## Searching crystals that contain lithium for a chosen band gap

Among 8 crystals that contain lithium, we look for one with a band gap of 1.521 eV, to within 0.200 eV. Each candidate is calculated in turn with PBE, using CP2K 2026.2. The geometry of each crystal comes from an earlier relaxation with LDA. The table below lists the known mean atomic mass of each candidate.

```
candidate	mean atomic mass (u)
LiCdAu2Rh4 (Pmmm)	116
Li8SnO6 (P6_3cm)	18
LiTaO3 (R-3c)	47
LiCdNi4Au2 (Pmmm)	94
Li2SnBiAsS6 (P3)	55
Li2AgAuSn2 (P-6m2)	93
Li5Br2Cl3 (R-3m)	30
Li2TaNbO6 (C2)	38
```

Earlier results for crystals that contain lithium show that those with a higher mean atomic mass mostly have a smaller band gap, and this guides the choice.

First we calculate Li2TaNbO6 (C2) and obtain 3.796 eV.

Too high. The next candidate, Li2AgAuSn2, has a higher mean atomic mass of 93 u and gives 0.000 eV.

Too low. The next candidate, Li2SnBiAsS6, has a lower mean atomic mass of 55 u and gives 0.409 eV.

That is too low, so we turn to a crystal with a lower mean atomic mass: LiTaO3, whose mean atomic mass is 47 u. It gives 3.498 eV.

Here the search comes to an end, and without a result. What the computations and the guiding rule tell us is that the mean atomic mass of the wanted crystal lies between 47 u and 55 u. None of the candidates still untried sits in that range. For reference, the closest we got was 0.409 eV, for Li2SnBiAsS6, across four runs in total.